# Finding the share of S replaced by Te at which Cd2SeS (P3m1) attains a target band gap

The question here is at which share of S replaced by Te the band gap of Cd2SeS (P3m1) reaches 0.44 eV, within 0.02 eV. I answered it with PBEsol+D3 calculations in SIESTA 5.4.2. I took the structures from an earlier relaxation with r2SCAN. Only a fixed set of settings could be run, namely 0, 25, 50, 75 and 100 %.

A first run at 0 % resulted in 0.79 eV.

At the extreme setting used first, the result came out too high. This left settings on one side only, and the following run, at 50 %, gave 0.43 eV.

Since this value lies within the tolerance, no further runs were needed, and the search took two runs in total.

Between the runs, the value of 0.44 eV would be met exactly at roughly 48.6 %.